The 12 crystals of space group I4/mmm are searched for a shear modulus of 25 GPa, within 6 GPa, by calculating one candidate at a time with PET-OMat-S in UPET. Earlier calculations give the following values of mean nearest-neighbour distance for the candidates:

| candidate | mean nearest-neighbour distance (Å) |
|---|---|
| Cu2Pb | 2.673 |
| ZrAgGe | 2.750 |
| Co3Pd2Pt2 | 2.583 |
| Ti2Nb2C3N | 2.182 |
| LaMnPb2 | 3.108 |
| Fe4Ni | 2.461 |
| Fe4Pt | 2.506 |
| ZrHf2CN2 | 2.279 |
| Hf4NbC5 | 2.290 |
| HfBe12 | 2.179 |
| Fe4Pd | 2.507 |
| SnPb4Se5 | 3.070 |

For crystals of space group I4/mmm, earlier results link a larger mean nearest-neighbour distance mostly to a lower shear modulus. The search uses this to choose candidates.

For Fe4Pd, the first candidate, the shear modulus is 47 GPa. Too high. Next is Co3Pd2Pt2, whose mean nearest-neighbour distance is larger at 2.583 Å, giving 75 GPa. With Co3Pd2Pt2, the result moves away from the target despite its mean nearest-neighbour distance. The search proceeds. Since the value is too high, the search moves to a larger mean nearest-neighbour distance: ZrAgGe (2.750 Å), giving 55 GPa. The last two results, joined by a straight line, reach the target at a mean nearest-neighbour distance of about 3.000 Å. Of the remaining crystals, SnPb4Se5 with 3.070 Å is closest. It gives 22 GPa. The result is within the tolerance, and this crystal is the one sought.